## Screening crystals that contain zirconium for a target formation energy

Candidates come from a set of 14 crystals that contain zirconium, and r2SCAN calculations in VASP give the formation energy of each in turn until one reaches −1.37 eV/atom, within 0.10 eV/atom. For each candidate, earlier calculations supply the mean nearest-neighbour distance, shown in the table that follows.

| candidate | structure | mean nearest-neighbour distance (Å) |
|---|---|---|
| ZrMoS4 | Cmmm | 2.4304 |
| ZrWN | P4/nmm | 2.2167 |
| SrZr2SnO6 | Cmmm | 2.1966 |
| Zr2CN | Pnma | 2.3224 |
| Zr2HfMoN4 | Cm | 2.2414 |
| Zr3NbSi4 | Pmmm | 2.6787 |
| ZrTaSi | P4/nmm | 2.7457 |
| ZrHfTi2Nb2N6 | C2 | 2.1651 |
| Zr2Ti2SeS7 | Cm | 2.4408 |
| ZrTiTa2Si4 | Pm | 2.5124 |
| ZrSnPb2O6 | Cm | 2.1079 |
| ZrHfO4 | I-4m2 | 2.0622 |
| BaZrTiSnO6 | P4mm | 2.0787 |
| Zr2N2O | I4/mmm | 2.0430 |

The choice follows a trend in earlier results for crystals that contain zirconium: where the mean nearest-neighbour distance is larger, the formation energy is mostly higher as well.

The first candidate is ZrSnPb2O6, with a formation energy of −2.19 eV/atom.

The result lies below the target. We move to a larger mean nearest-neighbour distance and take Zr2HfMoN4 (2.2414 Å), which yields −1.32 eV/atom.

That identifies the crystal in question, which ends the search after two runs.